## ScN (rock salt): the biaxial strain in the (001) plane that gives a chosen volume per atom

The volume per atom of ScN (rock salt) is to be brought to 11.359 Å³, within 0.020 Å³, by choosing the biaxial strain in the (001) plane. The calculations use UPET with PET-OMat-S. Calculations can be done at -3, -2, -1 and 0 % and at no other setting.

At -3 %, the first run gives 11.038 Å³. It is known that stretching a crystal usually gives it more volume. With the current value too low, the search continues at -1 %, which yields 11.364 Å³. With this value the target of 11.359 Å³ is met, and no further run is needed.